## Selecting from crystals that contain hafnium by formation energy

Among 13 crystals that contain hafnium, we look for one with a formation energy of -1.08 eV/atom, within 0.10 eV/atom. The formation energy is calculated with r2SCAN in VASP 6.6.1 for one candidate after another. Below is the mean nearest-neighbour distance of each candidate, taken from earlier calculations.

| candidate | mean nearest-neighbour distance (Å) |
|---|---|
| ZrHfSiGe (P2_1/m) | 2.609 |
| HfMoO5 (Pm) | 1.877 |
| KYHf2O6 (P4/mmm) | 2.184 |
| Hf4CN2 (I4/mmm) | 2.235 |
| Hf4Mo2CN5 (P-3m1) | 2.197 |
| ZrHf2GeO8 (P2) | 1.971 |
| HfPbO3 (I4/m) | 2.012 |
| ZrHf2C3 (P2_1/m) | 2.322 |
| Zr5Hf3N8 (P-6m2) | 2.274 |
| ZrHfTiN3 (C2/m) | 2.195 |
| HfVO4 (Cmmm) | 1.952 |
| Ba2SrHfTi2O9 (Cmmm) | 2.148 |
| RbHf2GaO6 (P4/mmm) | 2.063 |

A useful guide comes from earlier results for crystals that contain hafnium. Those with a larger mean nearest-neighbour distance mostly have a higher formation energy, so we pick candidates with this in mind.

We begin with RbHf2GaO6, for which the calculation gives -2.93 eV/atom. Since we are below the target, we choose a crystal with a larger mean nearest-neighbour distance. ZrHf2C3, at 2.322 Å, gives -1.14 eV/atom. This is the crystal we were looking for, and the search ends here after two runs.